Our question concerns Ga2O3 (R-3c): which pressure yields a lattice parameter c of 13.38 Å within 0.01 Å? We proceed by running PBEsol calculations in VASP. Since calculations could be done at 0, 1.5, 3 and 6 GPa only, the question must be answered among these values.

Starting at 1.5 GPa, we find 13.42 Å. 6 GPa is the next choice: the value is too high, and pressure usually shortens the lattice parameters. It yields 13.31 Å. From a straight line through the two latest points, the target should lie at roughly 3.1 GPa. A run at 3 GPa, the nearest setting to this, yields 13.38 Å. The result is therefore acceptable and no further runs are needed.